Calculations with PET-OMat-S (UPET) were used to establish which share of Ge replaced by Sn brings the volume per atom of SiGe (Pmma) to 26.874 Å³, with a tolerance of 0.300 Å³. Only the settings 0, 25, 50, 75 and 100 % were accessible in the calculations.

A value of 23.248 Å³ is obtained in the first run, at 25 %. Because the value is too low and one point alone gives no direction, the next run is placed at 75 %. It yields 26.131 Å³.

A further step in the same direction, to 100 %, gives 27.701 Å³. The settings 75 % and 100 % are neighbours among those available, and the target of 26.874 Å³ lies between their results. Neither result is within the tolerance, however. The closer of the two is 75 %, with 26.131 Å³, and a straight line between the two results reaches 26.874 Å³ at about 87 %.